## Dependence of the pressure of Al (fcc) on biaxial strain in the plane normal to [001]

We determine the biaxial strain in the plane normal to [001] at which the pressure of Al (fcc) reaches 2.1 GPa, within 0.2 GPa, using r2SCAN calculations in the unnamed code. Calculations are available only at -3, -2.5, -2, -1.5, -1 and −0.5 %.

We begin at −1 %, which gives 0.9 GPa. It is known that stretching a crystal lowers the pressure in it. As the result was too low, the search moved to −2 % and obtained 2.1 GPa. The result meets the target of 2.1 GPa within the tolerance, ending the search after two runs.